At what biaxial strain in the (0001) plane does the mean nearest-neighbour distance of NbInC2 (P6_3mc) come to 2.025 Å, within 0.001 Å? To answer this, we carried out PBEsol calculations with VASP 6.6.1. Only the settings -4.5, -3, -1.5 and 0 % are accessible in these calculations.

The first run, at −1.5 %, gives 2.041 Å. Our value is too high. We know that stretching a crystal usually moves its atoms apart, so the next setting to try is −3 %, and it yields 2.033 Å. Fitting a straight line to the last two points gives an estimate of about −4.5 %. The next run is at the nearest available setting, −4.5 %, and gives 2.025 Å. That result lies within the tolerance, so the search stops after three runs.